## Searching films with (110) faces for a given electron affinity

The question addressed here is which of 11 films with (110) faces reaches an electron affinity of 1.3 eV, allowing a deviation of 0.1 eV. Candidates were calculated singly with PBEsol+D3(BJ) in GPAW 26.7.0. The crystal structures used here had previously been relaxed with r2SCAN.

Earlier calculations provide the band gap for every candidate, as given in the following table.

```
candidate     crystal structure    film  band gap (eV)
GaAs(110)           zinc blende  12.1 Å          0.910
CsKF2(110)               P4/mmm  11.4 Å          4.545
Ga2SeS(110)              Pmn2_1  10.4 Å          1.420
GaSb(110)           zinc blende  10.8 Å          0.472
MgTe(110)             rock salt   8.4 Å          0.945
InSb(110)           zinc blende  13.8 Å          0.467
CuBr(110)           zinc blende   4.0 Å          1.419
Rb2SiF6(110)              Fm-3m  11.9 Å          6.663
CdGeAs2(110)              I-42d   4.2 Å          0.928
SrCaPCl(110)             P4/mmm  15.2 Å          0.621
Li2SiO3(110)             Cmc2_1   9.3 Å          4.315
```

For films with (110) faces, earlier results indicate that the electron affinity is mostly smaller where the band gap is larger. The choice of candidates follows this tendency.

The value obtained for CuBr(110), the starting candidate, is 3.3 eV. To lower the result, a candidate with a larger band gap is needed. CsKF2(110), at 4.545 eV, gives 0.7 eV. The last two results define a straight line. It reaches the target at a band gap of about 3.824 eV. Among those left, Li2SiO3(110) is closest, at 4.315 eV, and gives 1.3 eV. The result falls within the tolerance, so this crystal is the one that was looked for, and the search ends after three runs.